This section finds the biaxial strain in the (010) plane that gives TaNbVCN2 (Amm2) a mean nearest-neighbour distance of 2.0612 Å. The tolerance is 0.0010 Å. PET-OMat-S calculations in UPET are used. Only the settings -3, -1.5, 0, +1.5 and +3 % can be used.

The first run, at −1.5 %, gives 2.0747 Å. So far the value is too high. We know that stretching a crystal usually moves its atoms apart. The search therefore moves to −3 % and obtains 2.0609 Å. This value is within the tolerance of the target. The search took two runs in total.